**Finding a crystal with the required minimum direct gap among crystals that contain aluminium**

Problem: which of the 13 crystals that contain aluminium has a minimum direct gap of 2.1 eV, to within 0.1 eV? The minimum direct gap is calculated with HSE06@PBE in GPAW 26.7.0, one candidate at a time. The crystal structures had previously been relaxed with r2SCAN.

The table gives the known mean atomic mass of each candidate.

| candidate | structure | mean atomic mass (u) |
|---|---|---|
| AlInS3 | Cm | 47.60 |
| InAlN2 | I-42d | 42.45 |
| GaAlN2 | Cm | 31.18 |
| La2LuAl3O9 | Cmmm | 45.18 |
| HfAlGaMoO8 | Cm | 41.59 |
| GaAlN2 | Pca2_1 | 31.18 |
| AlGaIn6S8 | Amm2 | 65.13 |
| NbAlO4 | P-1 | 30.65 |
| Al2AsP | Cm | 39.96 |
| Ga3AlN4 | P3m1 | 36.52 |
| AlGa4As4P | Imm2 | 63.65 |
| AlGa3InSbAs4 | Cm | 77.24 |
| Al2Ga6AsP7 | P3m1 | 47.75 |

In earlier results for crystals that contain aluminium, the mean atomic mass and minimum direct gap mostly move in opposite directions, a higher mean atomic mass going with a smaller minimum direct gap. This shapes the choice.

1. The calculation for La2LuAl3O9, taken first, gives 5.4 eV.
2. The value is too high. Moving to a higher mean atomic mass, AlGaIn6S8 (65.13 u) gives 1.4 eV.
3. The linear estimate for the mean atomic mass is about 61.64 u. The nearest candidate left is AlGa4As4P (63.65 u), giving 1.8 eV.
4. Below target, so the next candidate has a lower mean atomic mass. This is Al2Ga6AsP7, at 47.75 u, giving 2.1 eV.

This is the crystal we were looking for, so the search ends here.